## Matching a wanted c-axis product of resistivity and mean free path within crystals of space group I4/mmm

The aim is to find, among 12 crystals of space group I4/mmm, one with a c-axis product of resistivity and mean free path of 5.07 ×10⁻¹⁶ Ω m² to within 0.30 ×10⁻¹⁶ Ω m². Each candidate is calculated in turn with PBEsol in GPAW 26.7.0.

Known values of the Fermi velocity, from earlier calculations, are as follows:

| candidate | mean Fermi velocity (×10⁵ m/s) |
|---|---|
| NbMo2 | 7.6 |
| V2Al | 2.8 |
| LaSi2 | 6.5 |
| Pt2Si | 10.6 |
| TiGe3 | 4.6 |
| TiMo2 | 5.0 |
| InAu2 | 11.2 |
| LaGe2 | 6.1 |
| Au2Pd | 9.0 |
| Al | 14.6 |
| VMo2 | 6.9 |
| LaC2 | 7.5 |

Earlier results for crystals of space group I4/mmm show that those with a higher Fermi velocity mostly have a smaller c-axis product of resistivity and mean free path. This guides the choice of candidates. The first candidate is LaGe2, and its c-axis product of resistivity and mean free path comes out as 10.92 ×10⁻¹⁶ Ω m². The result exceeds the target. We move to a higher Fermi velocity and take Au2Pd (9.0 ×10⁵ m/s), which yields 9.43 ×10⁻¹⁶ Ω m². This is too high, so the next candidate has a higher Fermi velocity: Pt2Si, with 10.6 ×10⁵ m/s. It gives 6.31 ×10⁻¹⁶ Ω m². A straight line through the last two results puts the target at a Fermi velocity of about 11.2 ×10⁵ m/s. Of the remaining candidates, InAu2 comes nearest (11.2 ×10⁵ m/s), and it gives 10.41 ×10⁻¹⁶ Ω m². The result for InAu2 moved away from the target, against the rule of thumb, so the Fermi velocity is not all that counts. The search continues. Since the value is above the target, we turn to Al, with a higher Fermi velocity of 14.6 ×10⁵ m/s. It returns 5.03 ×10⁻¹⁶ Ω m². With this, the crystal that was looked for is found.